The task: find the thickness of a film with (001) faces at which WSi2 (I4/mmm) has a density of states near the Fermi level of 0.38 states/eV per atom, give or take 0.04 states/eV per atom. Each trial is a PBE calculation run in CP2K. All crystal structures were first relaxed with PBEsol, and the calculations were then done on those structures. Keep in mind that results can be obtained for 3.9, 7.8, 11.7 and 15.6 Å only, so those are the settings we can check.

Run one is at 7.8 Å and yields 0.57 states/eV per atom. That is too high. From one run we cannot tell which way to go, so we try 3.9 Å next. It gives 1.07 states/eV per atom. That step was in the wrong direction, so we try 15.6 Å instead. It gives 0.36 states/eV per atom. This is within the tolerance, so the search ends here.

The table below lists every run described above, in the order in which it was made.

| thickness (Å) | DOS within 0.2 eV of the Fermi level (states/eV per atom) |
|---|---|
| 7.8 | 0.57 |
| 3.9 | 1.07 |
| 15.6 | 0.36 |